### Crystals of space group P3m1: matching a target volume per atom

The task is to find which of 10 crystals of space group P3m1 has a volume per atom of 29.35 Å³, within 0.70 Å³. The volume per atom is calculated for one candidate at a time, with PBEsol in GPAW 26.7.0.

The table below gives the known mean atomic mass of each candidate.

```
candidate   mean atomic mass (u)
CoNiSi                     48.57
TiTa7Al2C6                 90.03
Si3Sn2C                    55.61
CoNiRuSi6                  43.02
Zn3BeSeS3                  47.54
Ag2ICl                     94.52
Nb3Al2W3C4                 77.69
Li6In5Cd                   60.68
LaAlGaSb3                 100.15
Al2GaSb3                   81.49
```

Earlier results cover crystals of space group P3m1. In them, a larger volume per atom usually accompanies a higher mean atomic mass. That trend guides which candidate comes next. The opening candidate is Si3Sn2C, with a result of 20.91 Å³. This lies below the target. The search moves to a higher mean atomic mass. The candidate is Nb3Al2W3C4 (77.69 u), and it gives 12.71 Å³. With Nb3Al2W3C4, the result drifted away from the target. So the mean atomic mass is only a rough guide. The search goes on. Since the value lies below the target, I choose a crystal with a higher mean atomic mass. This is LaAlGaSb3 (100.15 u), which gives 33.58 Å³. Drawn straight through the last two results, the line meets the target near 95.60 u in mean atomic mass. Ag2ICl comes nearest of the rest, at 94.52 u. The value is 29.60 Å³. Ag2ICl reaches the target of 29.35 Å³ with 29.60 Å³. That took four runs.